### Search over biaxial strain in the (001) plane for a set density in GdC2 (I4/mmm)

This search looks for the biaxial strain in the (001) plane giving GdC2 (I4/mmm) a density of 7.360 g/cm³, with a tolerance of 0.030 g/cm³. Each run is a PBEsol calculation in VASP 6.6.1. For reference, the available settings are -2.4, -1.2, 0, +1.2 and +2.4 %, and no others.

We begin at 0 %, which gives 7.188 g/cm³. −2.4 % was chosen next because stretching a crystal usually lowers its density and the last value was too low. It comes out at 7.532 g/cm³. A straight line through the last two runs reaches the target at about −1.2 %. The nearest setting available is −1.2 %, which gives 7.357 g/cm³. That is near enough to 7.360 g/cm³. Search finished after three runs.